# Dependence of the volume per atom of SiGe2Sn3 (Imm2) on the biaxial strain in the (001) plane and search for a target value

The aim is to identify the biaxial strain in the (001) plane for which the volume per atom of SiGe2Sn3 (Imm2) equals 26.7 Å³ to within 0.1 Å³. This is addressed by calculations with CP2K at the LDA level. Only the settings -2, -1, 0, +1 and +2 % could be sampled in the runs.

Starting at +2 %, the calculation yields 27.3 Å³. The last value was found to be too high. This points to the side of 0 %, because stretching a crystal usually gives it more volume, and a value of 26.7 Å³ was obtained with that setting. The result therefore agrees with the target of 26.7 Å³ within the tolerance, so no further runs were made. In total, two runs were required.